Using PBE+D3(BJ) in VASP 6.6.1, the pressure was adjusted from run to run to bring the mean nearest-neighbour distance of TaWSe2S2 (P3m1) to 2.472 Å, within 0.001 Å. The available settings are limited to 0, 2, 4 and 6 GPa.

At 0 GPa, the starting point, the result is 2.480 Å. It is known that pressure usually brings the atoms closer together. As the value at this point was too high, 4 GPa was chosen next and returned 2.465 Å. A straight line through the last two runs reaches the target at about 2.1 GPa. The nearest available setting is 2 GPa, which gives 2.472 Å. As this is close enough to the target of 2.472 Å, no further runs were needed.